The search covers 13 crystals that contain magnesium. Sought: an elastic constant C13 of 122 GPa within 3 GPa, calculated with SevenNet-l3i5 in SevenNet 0.13.0, one candidate per run.

Known volume per atom per candidate, taken from previous calculations:

| candidate | volume per atom (Å³) |
|---|---|
| Mg3Cd3SeS5 (P3m1) | 25.3 |
| Mg4TeSeS2 (P3m1) | 26.6 |
| MgZnSn2O6 (R3) | 11.8 |
| MgZnSe2 (P6_3mc) | 25.4 |
| Mg3Al2S6 (R3) | 23.6 |
| BaMg4Si3 (P4/mmm) | 23.0 |
| MgAg4Ge (P-6m2) | 18.4 |
| MgRuO3 (R-3) | 10.8 |
| MgAlInO4 (R3m) | 11.5 |
| Mg2HfTiO6 (P4/mmm) | 12.4 |
| MgCd3Se3S (R3m) | 28.3 |
| MgHgS2 (R3m) | 25.1 |
| LaMg2PO2 (I4/mmm) | 16.7 |

Earlier results for crystals that contain magnesium show that a larger volume per atom mostly goes with a lower elastic constant C13. This guides the choice of the next candidate.

First candidate: MgZnSn2O6, with an elastic constant C13 of 79 GPa. A smaller volume per atom should raise the result. Candidate MgRuO3 (10.8 Å³) gives 123 GPa. That matches the target within tolerance. The search ends with this crystal.